Among 14 films with (100) faces, the one with an ionisation energy of 7.979 eV is to be found, to within 0.100 eV. The candidates are calculated one at a time in the unnamed plane-wave code with PBEsol.

Before the search is started, the known values of band gap for the candidates are listed, taken from earlier calculations.

```
candidate          crystal structure                   film  band gap (eV)
Sc5AlN6(100)                    C2/m                  6.6 Å            0.4
In3AsP2(100)                    Imm2                  4.2 Å            1.6
AlGa4As3P2(100)                I-4m2                  5.9 Å            0.2
Sr2ZnCu2S2O2(100)             I4/mmm                  6.0 Å            0.4
Ba2SnPbO6(100)                     –  9 Å, O at the surface            0.5
TiCrO4(100)                   Pmn2_1                  4.4 Å            0.3
GaAg2BS4(100)                    I-4                  8.2 Å            1.5
MgTaNbO6(100)                P-42_1m                  4.7 Å            3.1
Mg2ZnSe2S(100)                Cmc2_1                  6.2 Å            2.6
InAg2BS4(100)                    I-4                 13.9 Å            1.1
SrCu2S2(100)                  I4/mmm                 11.2 Å            0.3
BaAgSeF(100)                  P4/nmm                  4.3 Å            1.2
BaY2NiO5(100)                   Immm                  3.7 Å            1.0
TiCdCu2S4(100)                 I-42m                  5.4 Å            1.3
```

Among films with (100) faces, a larger band gap has mostly been found together with a higher ionisation energy in earlier results. The search is guided by this rule. The search is started with Sc5AlN6(100). Its ionisation energy comes out as 3.298 eV. This result is too low, so a crystal with a larger band gap is chosen next: MgTaNbO6(100), whose band gap is 3.1 eV. It gives 7.986 eV. This result lies within the tolerance, and the search among the crystals is stopped here after two runs.